Which of 12 crystals of space group I-4m2 has a band gap of 0.80 eV, within 0.09 eV? This is answered by calculating the band gap of one candidate at a time, with LDA in CP2K. The crystal structures had been relaxed with PBEsol before these calculations were made.

For every candidate, the mean atomic mass is already known. It is given in the following table.

```
candidate,mean atomic mass (u)
MgCd4Te3Se2,101.47
CaCoNiSn2,79.02
Sc2Al4GaBN8,24.40
MgCd2Se3,81.01
Ga2InBi2P,117.20
YSc2InN4,43.71
MgZn2S3,41.87
GeBiSbSe4,102.75
B3AsN2,22.56
Sc2Ga2SbN5,42.12
Si3GeC2,30.15
GaIn2As3,87.35
```

Within crystals of space group I-4m2, previous results show an opposite trend between the two properties: as the mean atomic mass increases, the band gap mostly decreases. The next candidate is chosen with this in mind. The search begins with CaCoNiSn2, which gives 0.00 eV. To bring the result up, the search picks a crystal with a lower mean atomic mass: YSc2InN4 (43.71 u). It gives 0.63 eV. A linear estimate from the last two results places the target near a mean atomic mass of 34.18 u. The closest remaining candidate is Si3GeC2, at 30.15 u. It gives 0.00 eV. The result for Si3GeC2 moved away from the target, against the rule of thumb. So the mean atomic mass is not all that counts, and the search continues. To bring the result up, the search picks a crystal with a lower mean atomic mass: B3AsN2 (22.56 u). It gives 0.75 eV. With this result the search is complete. It took four runs in total.